# A crystal with the wanted volume per atom among crystals of space group Cm that contain sulfur

Using VASP with PBE+D3(BJ), candidates among 13 crystals of space group Cm that contain sulfur are calculated one by one until one has a volume per atom of 19.0 Å³, within 0.5 Å³.

The mean atomic mass, already known, is listed for each candidate:

| candidate | mean atomic mass (u) |
|---|---|
| GaIn2Se2S | 81.6 |
| TaNbS4 | 67.0 |
| Bi3Sb3Te6SeS2 | 126.7 |
| In3Sb3Te5SeS3 | 101.5 |
| Sn4Se3S5 | 72.7 |
| W2Se3S | 106.1 |
| TiWMoS6 | 57.8 |
| Bi2Sb2Te2SeS3 | 109.2 |
| Hf3TiSe7S | 97.3 |
| Hf2TaSeS5 | 86.4 |
| TaWS4 | 82.2 |
| In4Te2SeS | 103.2 |
| Bi2Sb2Se3S3 | 99.5 |

For crystals of space group Cm that contain sulfur, earlier results link a higher mean atomic mass with a larger volume per atom in most cases. Candidates are picked with this in mind.

1. The first calculation, for GaIn2Se2S, gives 26.6 Å³.
2. Since the value is too high, a crystal with a lower mean atomic mass is chosen next. This is TiWMoS6, with 57.8 u, and it gives 17.4 Å³.
3. Drawing a straight line through the two latest points gives a mean atomic mass of roughly 61.9 u. TaNbS4, with 67.0 u, is nearest and yields 18.6 Å³.

This is the crystal that was looked for, so the search stops here.